### Search over strain along [001] under uniaxial stress for a specified transverse strain of CuPt3 (Pmmm)

At what strain along [001] under uniaxial stress does CuPt3 (Pmmm) have a transverse strain of -0.51 %, within 0.09 %? This is determined by calculation, using PBE in CP2K 2026.2. Runs are limited to -2.4, -1.2, +1.2 and +2.4 %, and no intermediate settings are available.

The first run, at -2.4 %, gives 0.86 %. The value so far is too high. Since a crystal that is stretched in one direction usually shrinks across it, the next setting is -1.2 %, on the side this indicates. It gives 0.44 %. A straight line through the last two runs reaches the target at about +1.5 %. The nearest available setting is +1.2 %, which gives -0.46 %. That is close enough to the target, and the search stops at this point.